**Target band gap among films that contain scandium**

The aim is to find, among 13 films that contain scandium, one with a band gap of 0.802 eV (tolerance 0.090 eV). Candidates are calculated one by one using PBEsol in Quantum ESPRESSO 7.5. The table below lists the mean nearest-neighbour distance of each candidate, taken from earlier calculations.

| candidate | crystal structure | film | mean nearest-neighbour distance (Å) |
|---|---|---|---|
| ScGa2InO6(10-10) | P-3m1 | 5.7 Å | 1.94 |
| ScAlN2(11-20) | R-3m | 6.1 Å | 1.94 |
| ScZr2(111) | – | 8 Å, Zr at the surface | 3.10 |
| LaScO3(001) | Pnma | 5.6 Å | 2.09 |
| Sc2ZnPb(110) | P4/mmm | 4.9 Å | 2.82 |
| ScInO3(11-20) | P3m1 | 8.4 Å | 2.03 |
| Sc2GeTe2Se2(010) | Imm2 | 5.7 Å | 2.65 |
| ScSe(001) | rock salt | 16.2 Å | 2.68 |
| Sc2Zr3(0001) | – | 13 Å, Sc at the surface | 3.09 |
| Sc4GaN5(110) | C2/m | 8.9 Å | 2.04 |
| ScAlIn2N4(110) | – | 9 Å, Al at the surface | 2.15 |
| Sc2GeTe4(100) | I-4m2 | 14.6 Å | 2.80 |
| ScC(001) | rock salt | 4.6 Å | 2.28 |

Among films that contain scandium, a larger mean nearest-neighbour distance has mostly gone with a smaller band gap in earlier results. The search used this as a guide. ScZr2(111) is calculated first and gives 0.000 eV. Too low. Moving to a smaller mean nearest-neighbour distance, the search takes Sc2GeTe4(100), at 2.80 Å, which returns 0.429 eV. Taking the last two results as points on a straight line places the target at a mean nearest-neighbour distance near 2.54 Å. With 2.65 Å, Sc2GeTe2Se2(010) is the nearest remaining candidate. It gives 0.726 eV. The result lies within the tolerance, which makes this the crystal being looked for.